### Selection from crystals that contain antimony by bulk modulus

Calculations with PET-OMat-S in UPET 0.3.1 were performed for one candidate at a time, to identify which of 11 crystals that contain antimony has a bulk modulus of 49.17 GPa within 2.00 GPa.

Values of the volume per atom from earlier calculations are collected below for all candidates.

```
candidate      structure  volume per atom (Å³)
La2CuRuSb4         P-4m2                25.395
GaCu6Sb             Pmm2                13.695
CuAuSb              Pmm2                19.053
Ga2In4Sb3As3      Pmn2_1                30.827
Ga2B2SbP3           Fmm2                17.523
AlBSbAs               Pc                21.206
Al4Bi2SbP           Pmm2                29.036
Ga3In4Sb7            R3m                33.773
Al3GaIn2Sb5As         Cm                30.992
AlGa3Sb2As2         P3m1                26.987
Mn2CoAgSb2           R3m                19.247
```

The choice of candidates relied on earlier results for crystals that contain antimony, in which the bulk modulus is mostly lower where the volume per atom is larger.

The first candidate is AlBSbAs, with a bulk modulus of 68.42 GPa. The value lies above the target. AlGa3Sb2As2, whose volume per atom is larger at 26.987 Å³, was calculated next and gives 49.79 GPa. The result matches the target of 49.17 GPa within the tolerance, so this is the crystal sought.